The aim is to find the biaxial strain in the (0001) plane that gives Mo2TeSe3 (P3m1) a mean nearest-neighbour distance of 2.556 Å, to within 0.001 Å. Runs with PBE+D3(BJ) in VASP settle the question. Runs are available only at the following settings: -3, -2, -1 and 0 %.

The search starts at 0 %, which gives 2.562 Å. At this point the value is too high. We know that stretching a crystal usually moves its atoms apart. Following that, the next choice is -1 %, and the result is 2.556 Å. The result lies within the tolerance, and the search is finished.